**Finding a crystal with the right Young's modulus among crystals that contain gallium**

Which of these 12 crystals that contain gallium has a Young's modulus of 119.4 GPa? We accept anything within 5.0 GPa and check candidates one by one with PET-OMat-S calculations in UPET 0.3.1. The table below lists the formation energy for each candidate, taken from earlier calculations.

```json
[
  {"candidate": "Ga4Co6Ge3Sn (C2)", "formation energy (eV/atom)": -0.1678},
  {"candidate": "Al2GaIn2Sb5 (C2)", "formation energy (eV/atom)": -0.1246},
  {"candidate": "MnGaPtRu (F-43m)", "formation energy (eV/atom)": -0.3692},
  {"candidate": "AlGaIn2Sb3As (Pmm2)", "formation energy (eV/atom)": -0.1412},
  {"candidate": "AlGa2In3As6 (P1)", "formation energy (eV/atom)": -0.2956},
  {"candidate": "Zn3Ga3SbAs2S3 (Cm)", "formation energy (eV/atom)": -0.4814},
  {"candidate": "GaAlAs2 (R3m)", "formation energy (eV/atom)": -0.4053},
  {"candidate": "AlGa4P5 (I-4)", "formation energy (eV/atom)": -0.4618},
  {"candidate": "GaAs (NiAs type)", "formation energy (eV/atom)": 0.0005},
  {"candidate": "Al3GaSbAs3 (Amm2)", "formation energy (eV/atom)": -0.3327},
  {"candidate": "Al2GaP3 (Imm2)", "formation energy (eV/atom)": -0.5588},
  {"candidate": "Sc3Al3GaIn4BN12 (P3)", "formation energy (eV/atom)": -0.7716}
]
```

Among crystals that contain gallium, earlier results show that a higher formation energy mostly comes with a lower Young's modulus. This guides which candidate we try next.

We begin with GaAlAs2. The calculation gives 98.3 GPa. With the value below the target, Zn3Ga3SbAs2S3 is tried next for its lower formation energy of -0.4814 eV/atom. The result is 84.5 GPa. With Zn3Ga3SbAs2S3 we actually got further from the target, which the rule of thumb didn't predict. Clearly the formation energy doesn't decide everything. As the result falls short of the target, Al2GaP3, with a lower formation energy of -0.5588 eV/atom, is calculated next and gives 120.3 GPa. That matches the target of 119.4 GPa, and we can stop after three runs.